# Crystals that contain strontium screened for mean nearest-neighbour distance

The task is to identify which of 13 crystals that contain strontium has a mean nearest-neighbour distance within 0.03 Å of 2.26 Å, calculating the mean nearest-neighbour distance with SevenNet-0+D3(BJ) in SevenNet for one candidate at a time. The mean atomic mass of each candidate, known beforehand, is listed here.

```json
[
  {"candidate": "Sr2TiSnO6", "structure": "I4/m", "mean atomic mass (u)": 43.78},
  {"candidate": "Sr2ZrPbO6", "structure": "Fm-3m", "mean atomic mass (u)": 56.97},
  {"candidate": "SrTi2PbO6", "structure": "Fm-3m", "mean atomic mass (u)": 48.65},
  {"candidate": "SrLi3InTe4", "structure": "P-43m", "mean atomic mass (u)": 81.52},
  {"candidate": "Sr2HN", "structure": "R-3m", "mean atomic mass (u)": 47.56},
  {"candidate": "SrMgZrHfO6", "structure": "Pmm2", "mean atomic mass (u)": 47.76},
  {"candidate": "Sr2NiTeO6", "structure": "I4/m", "mean atomic mass (u)": 45.75},
  {"candidate": "BaSrZrTiO6", "structure": "P4_2/m", "mean atomic mass (u)": 46.00},
  {"candidate": "Ba2Sr4SnPbO2", "structure": "P-4m2", "mean atomic mass (u)": 98.30},
  {"candidate": "BaSrF4", "structure": "Imma", "mean atomic mass (u)": 50.16},
  {"candidate": "SrLa2ZrO6", "structure": "P2_1/c", "mean atomic mass (u)": 55.27},
  {"candidate": "Sr2TaInO6", "structure": "P4/mmm", "mean atomic mass (u)": 56.70},
  {"candidate": "Sr2TiSnO6", "structure": "Fm-3m", "mean atomic mass (u)": 43.78}
]
```

Among crystals that contain strontium, a higher mean atomic mass has mostly gone with a larger mean nearest-neighbour distance in earlier results, and the search uses this as a guide.

1. The search begins with SrTi2PbO6, which gives 2.13 Å.
2. That is too low, so a crystal with a higher mean atomic mass comes next: SrLa2ZrO6, with a mean atomic mass of 55.27 u. It gives 2.19 Å.
3. The last two results, on a straight line, place the target near a mean atomic mass of 62.99 u. We take Sr2ZrPbO6, the closest of the rest at 56.97 u, and obtain 2.26 Å.

The search ends with Sr2ZrPbO6, whose value of 2.26 Å is within tolerance.